It is to be determined at which pressure a volume per atom of 11.272 Å³ ± 0.020 Å³ is obtained for TaNbO4 (Cmmm). PBEsol calculations are run in GPAW for this. No settings other than 0, 3, 6 and 9 GPa are accessible for the runs.

A starting run at 6 GPa yields 11.401 Å³.

It is known that pressure lowers the volume per atom. With the current value too high, the search was therefore moved to 9 GPa, which gave 11.285 Å³. The target of 11.272 Å³ is reached within the tolerance. No further settings were tried.